Goal of this workflow: among 10 crystals that contain copper, find one whose volume per atom is within 0.090 Å³ of 13.874 Å³. The candidates are calculated one at a time in LAMMPS at the MEAM level. Each candidate's mean atomic mass is available from the outset and is listed below.

| candidate | mean atomic mass (u) |
|---|---|
| Co2Cu (P-3m1) | 60.47 |
| CuPt (WC type) | 129.31 |
| Ni3Cu (Cu3Au type) | 59.91 |
| CuPd (CsCl type) | 84.98 |
| CuPt (CsCl type) | 129.31 |
| CuPt (C2/m) | 129.31 |
| Cu2Pd5 (C2/m) | 94.17 |
| Cu5Pt (P2/m) | 85.47 |
| Co3Cu5 (P-6m2) | 61.82 |
| CoCu3 (R-3m) | 62.39 |

The search draws on a trend seen in earlier results for crystals that contain copper: a higher mean atomic mass mostly comes with a larger volume per atom.

1. First up is Cu5Pt. The calculation gives a volume per atom of 12.487 Å³.
2. The result is below the target. Next is CuPt (WC type), whose mean atomic mass is higher at 129.31 u, and it comes out at 13.856 Å³.

This is the crystal we were looking for, and the search ends here.